The task is to find, among 9 crystals of space group P3m1, one with a Young's modulus of 138.6 GPa, within 10.0 GPa. Candidates are calculated one by one with SevenNet-l3i5 in SevenNet. The mean nearest-neighbour distance of every candidate has been calculated before. These values appear in the table.

| candidate | mean nearest-neighbour distance (Å) |
|---|---|
| GaIn2Sb3 | 2.7895 |
| InCuSn | 2.7613 |
| Al3Ga3SbAs5 | 2.5045 |
| Mg2SeS | 2.5095 |
| HfTi2CN2 | 2.1711 |
| NbWSi3C5 | 1.9340 |
| Al2GaInP4 | 2.4085 |
| Ta2NbWP4 | 2.5071 |
| Si2SnC3 | 1.8153 |

Among crystals of space group P3m1, those with a larger mean nearest-neighbour distance mostly have a lower Young's modulus. We use this trend to choose the next candidate.

For the first candidate, Ta2NbWP4, the Young's modulus is 295.6 GPa.

This is too high. The next candidate should have a larger mean nearest-neighbour distance. InCuSn, at 2.7613 Å, gives 15.1 GPa.

Since the result is too low, the next choice is Mg2SeS, with a smaller mean nearest-neighbour distance of 2.5095 Å. The calculation gives 47.4 GPa.

The search ends without a match. The results so far and the search rule place the wanted mean nearest-neighbour distance between 2.5071 Å and 2.5095 Å. None of the untried candidates falls in that range. The closest result was 47.4 GPa, for Mg2SeS.